## A search of crystals that contain aluminium by band gap

The question is which of 13 crystals that contain aluminium has a band gap of 1.28 eV, within 0.10 eV. I calculated the band gap for one candidate at a time, with PBEsol in GPAW. Before these calculations, the structures were relaxed with r2SCAN. Below is the mean atomic mass of each candidate, known before the search.

| candidate | mean atomic mass (u) |
|---|---|
| Al2Ga4As5P (P1) | 62 |
| TiTaAl4 (Amm2) | 56 |
| AlIn5As2P4 (P3m1) | 73 |
| AlP (P4_2/mnm) | 29 |
| MgAl2C2 (P-3m1) | 20 |
| Al4As3P (Amm2) | 45 |
| AlWO4 (Cmmm) | 46 |
| Al2Ga2SbAs2P (Aem2) | 62 |
| AlInAs2 (P3m1) | 73 |
| Sc3Al3Ga2N8 (Cmm2) | 29 |
| AlIn3Sb4 (Pm) | 107 |
| Ti3V3Al2C4 (P3m1) | 33 |
| AlN (wurtzite) | 20 |

The choice was guided by earlier results for crystals that contain aluminium. In those, a higher mean atomic mass mostly came with a smaller band gap.

I started with Sc3Al3Ga2N8, which gives 2.54 eV. That is too high. So the next candidate has a higher mean atomic mass: TiTaAl4, at 56 u. It gives 0.00 eV. The last two results, on a straight line, reach the target at a mean atomic mass near 42 u. Among the candidates left, Al4As3P is nearest with 45 u. It comes out at 1.21 eV. So this is the crystal that meets 1.28 eV.